**Locating the pressure at which ZrRu3N4 (Cmmm) reaches a target density**

The aim is to find the pressure that brings the density of ZrRu3N4 (Cmmm) to 9.61 g/cm³, within 0.03 g/cm³. We answer this with PBEsol in Quantum ESPRESSO 7.5. The available settings are limited to 0, 3, 6 and 12 GPa.

We start at 6 GPa and obtain 9.51 g/cm³. So far the result is too low. From physics, pressure raises the density. This points to 12 GPa, and the run gives 9.67 g/cm³. The search ends without a match. The neighbouring settings 6 GPa and 12 GPa bracket the target of 9.61 g/cm³, yet both results lie outside the tolerance. 12 GPa comes closest, at 9.67 g/cm³, and a straight line between the two results crosses the target near 9.7 GPa.